Search among crystals of space group Imm2 for a specified lattice thermal conductivity at 300 K

This entry records the search for a crystal, among 8 crystals of space group Imm2, with a lattice thermal conductivity at 300 K of 81.0 W/(m K), within 0.9 W/(m K). The lattice thermal conductivity at 300 K is calculated with PET-MAD-S 1.6 in UPET, one candidate at a time. The table below shows the transverse speed of sound of each candidate, as obtained in earlier calculations.

| candidate | transverse speed of sound (km/s) |
|---|---|
| GaIn2P3 | 2.832 |
| Al2Ga2InAs5 | 2.784 |
| Al2GaP3 | 4.049 |
| Al3Sb2As | 2.791 |
| Al2Ga2InP5 | 3.501 |
| Al5Sb2As3 | 2.962 |
| Al2Ga2InN5 | 4.373 |
| Al3AsP2 | 3.986 |

In earlier results for crystals of space group Imm2, those with a higher transverse speed of sound have, for the most part, a higher lattice thermal conductivity at 300 K. The selection of candidates takes this into account.

The search begins with Al2Ga2InP5, for which the calculated lattice thermal conductivity at 300 K is 29.8 W/(m K).

Too low. The search turns to Al2Ga2InN5, whose transverse speed of sound of 4.373 km/s is higher, and finds 81.3 W/(m K).

This is close enough to the target of 81.0 W/(m K), and the search concludes with this crystal after two runs.